Exercise: which of 15 films with (100) faces has an electron affinity of 4.36 eV, within 0.10 eV? The electron affinity is calculated with PBEsol in VASP, one candidate at a time.

Start from band gap, known for each candidate from earlier calculations.

<table>
<tr><th>candidate</th><th>crystal structure</th><th>film</th><th>band gap (eV)</th></tr>
<tr><td>AlIn2P3(100)</td><td>I-4m2</td><td>4.1 Å</td><td>1.738</td></tr>
<tr><td>SiGe(100)</td><td>Ama2</td><td>9.8 Å, H-capped</td><td>0.899</td></tr>
<tr><td>Ga2InSb3(100)</td><td>Imm2</td><td>8.8 Å</td><td>0.571</td></tr>
<tr><td>SiO2(100)</td><td>rutile</td><td>18.9 Å</td><td>4.649</td></tr>
<tr><td>Ga3In2As5(100)</td><td>C2</td><td>13.9 Å</td><td>0.827</td></tr>
<tr><td>InHO2(100)</td><td>Pmn2_1</td><td>4.9 Å</td><td>1.477</td></tr>
<tr><td>Zn3Te2Se(100)</td><td>Imm2</td><td>8.4 Å</td><td>1.846</td></tr>
<tr><td>GaAlN2(100)</td><td>Pmn2_1</td><td>9.4 Å</td><td>2.424</td></tr>
<tr><td>Mg2ZnSe2S(100)</td><td>Cmc2_1</td><td>6.2 Å</td><td>2.588</td></tr>
<tr><td>AlGa4As3P2(100)</td><td>I-4m2</td><td>5.9 Å</td><td>0.165</td></tr>
<tr><td>NaBF4(100)</td><td>Cmcm</td><td>6.8 Å</td><td>7.855</td></tr>
<tr><td>PbS2(100)</td><td>I4/mcm</td><td>12.1 Å</td><td>0.330</td></tr>
<tr><td>In3SbP2(100)</td><td>I-4m2</td><td>8.6 Å</td><td>0.680</td></tr>
<tr><td>K2PtH4(100)</td><td>I4/mmm</td><td>5.7 Å</td><td>3.028</td></tr>
<tr><td>BaZnAsF(100)</td><td>P4/nmm</td><td>8.4 Å</td><td>0.970</td></tr>
</table>

Guide: in earlier results for films with (100) faces, the electron affinity is mostly smaller where the band gap is larger.

The search begins with In3SbP2(100), giving 4.04 eV. The result is below the target, so we move to a smaller band gap and take AlGa4As3P2(100), at 0.165 eV. Result: 5.03 eV. The last two results, on a straight line, meet the target at a band gap of about 0.514 eV. Nearest among those left: Ga2InSb3(100), 0.571 eV, giving 3.98 eV. Since the value is too low, PbS2(100) follows, its band gap being smaller at 0.330 eV. It yields 4.38 eV. Its value matches 4.36 eV within the tolerance, so this is the crystal looked for.